The share of Ga replaced by Al at which the band gap of Ga5InAs6 (P3m1) reaches 0.27 eV, within 0.05 eV, is sought. It is determined by calculations with LDA in GPAW 26.7.0. Structural relaxation was carried out in advance with PBEsol. Runs are limited to the following settings: 0, 60, 80 and 100 %.

At 80 %, a value of 0.46 eV is obtained. This is too high. Since one run does not show which direction to take, a second run is made at 0 %, giving 0.00 eV. From a straight line through the two latest points, the target is expected at about 47 %. A run at 60 %, the nearest possible setting, gives 0.25 eV. The target of 0.27 eV is thus reached within the tolerance, and the search ends here.